Goal: find which of 13 crystals that contain zinc has a band gap of 1.49 eV, within 0.09 eV. We calculate the band gap one candidate at a time with RPBE in VASP. All geometries had been relaxed with PBE before this step. Known mean atomic mass values for the candidates:

| candidate | structure | mean atomic mass (u) |
|---|---|---|
| ZnNiSn8 | C222 | 107.4 |
| ZnS | zinc blende | 48.7 |
| ZnPt3 | Cu3Au type | 162.7 |
| ZnHg2Te3 | C2 | 141.6 |
| ZnCdHg4Te6 | C2 | 145.5 |
| Zn2SiO4 | I4/mmm | 31.8 |
| ZnS | rock salt | 48.7 |
| HfZnO3 | Cm | 58.4 |
| Sr2Zn5Ag5 | P6mm | 86.8 |
| Cu2ZnSnSe4 | I-42m | 78.4 |
| ZnS | P6_3mc | 48.7 |
| NaZnSn | P6_3/mmc | 69.0 |
| Zn2SeS | P3m1 | 60.4 |

In earlier results for crystals that contain zinc, those with a higher mean atomic mass mostly showed a smaller band gap. So we lean on the mean atomic mass when choosing.

The first run is Sr2Zn5Ag5, giving 0.00 eV. Too low, so we chose Zn2SiO4, with a lower mean atomic mass of 31.8 u. It gives 1.54 eV. Zn2SiO4 meets the target with 1.54 eV, after two runs.